Search among crystals with the wurtzite structure for a crystal with a prescribed minimum direct gap

Among 12 crystals with the wurtzite structure, one with a minimum direct gap of 7.5 eV, within 0.1 eV, was sought. The minimum direct gap was calculated for one candidate at a time with VASP at the TPSS level. Values of volume per atom from earlier calculations are collected below for all candidates.

```
candidate,volume per atom (Å³)
GaP,20.6
ZnS,20.0
AlAs,23.2
CdTe,36.1
SiSn,27.7
GaN,11.6
CdS,26.2
CdSe,29.8
BeO,7.0
ZnO,12.2
MgO,12.0
AlN,10.5
```

Earlier results for crystals with the wurtzite structure show that those with a larger volume per atom mostly have a smaller minimum direct gap. This is used to guide the choice of candidates.

The search was started with MgO. Its minimum direct gap was found to be 3.5 eV. A result below the target was obtained, so AlN was selected, having a smaller volume per atom of 10.5 Å³. The calculation gave 4.1 eV. Since the last result was too low, a candidate with a smaller volume per atom was taken. For BeO (7.0 Å³), 7.5 eV was obtained. The value of 7.5 eV for BeO satisfies the target of 7.5 eV. This concluded the search after three runs.